From a set of 9 crystals of space group P3m1, a crystal with a density of 4.68 g/cm³, within 0.20 g/cm³, is to be found by successive PBE calculations with VASP. Known values of the mean atomic mass are given for all candidates in the following table.

```
candidate    mean atomic mass (u)
Cd3HgSeS3                   89.12
Mg4As2S                     39.87
Mn2Zn2Te3Se                 87.80
Mg2ZnAsP                    43.98
GaBBi2                     124.62
GeSn3C2                     75.46
GaSnPbH                     99.16
ZrHfSnSe6                   95.81
TaSi2Ge3                    75.83
```

In previous results for crystals of space group P3m1, the mean atomic mass and the density tend to rise together, so a higher mean atomic mass is taken to indicate a higher density when candidates are selected.

Mn2Zn2Te3Se is calculated first and gives 6.30 g/cm³.

Since this result is too high, a crystal with a lower mean atomic mass is selected next: GeSn3C2, with 75.46 u, which gives 6.13 g/cm³.

A lower mean atomic mass is sought next because the value is too high, and Mg2ZnAsP, with a mean atomic mass of 43.98 u, gives 3.74 g/cm³.

The search was concluded without a match. Based on the results obtained and the selection rule applied, the sought crystal is expected to have a mean atomic mass between 43.98 u and 75.46 u, but no untried candidate falls within this interval. The closest result, 3.74 g/cm³, was obtained for Mg2ZnAsP.